### Matching a target band gap within crystals that contain gallium

Sought is a crystal among 12 crystals that contain gallium whose band gap lies within 0.040 eV of 0.267 eV. Calculations use LDA (VWN) in FLEUR MaX-R8.1, one candidate after another. All structures come from an earlier relaxation with r2SCAN+D3(BJ), a different method.

Already available for every candidate is its mean atomic mass:

| candidate | mean atomic mass (u) |
|---|---|
| GaSe (P-6m2) | 74.3 |
| GaIn3Se2S2 (P3m1) | 79.5 |
| Ga4TeSeS2 (P3m1) | 68.7 |
| Ga3InSe3S (P3m1) | 74.1 |
| GaIn3TeSeS2 (P3m1) | 85.6 |
| GaS (P6_3/mmc) | 50.9 |
| Ga2SeS (P-3m1) | 62.6 |
| GaSe (C2/m) | 74.3 |
| Ga2SeS (R3m) | 62.6 |
| GaInTeSe (R3m) | 97.8 |
| Ga2TeSe (P3m1) | 86.5 |
| GaS (R-3m) | 50.9 |

Since earlier results for crystals that contain gallium mostly pair a higher mean atomic mass with a smaller band gap, this trend directs the search. Candidate one, GaSe (P-6m2), has a band gap of 0.732 eV. Above the target: a higher mean atomic mass is needed, and Ga2TeSe, at 86.5 u, gives 0.291 eV. The search therefore ends here, after two runs, with the crystal that reaches 0.267 eV.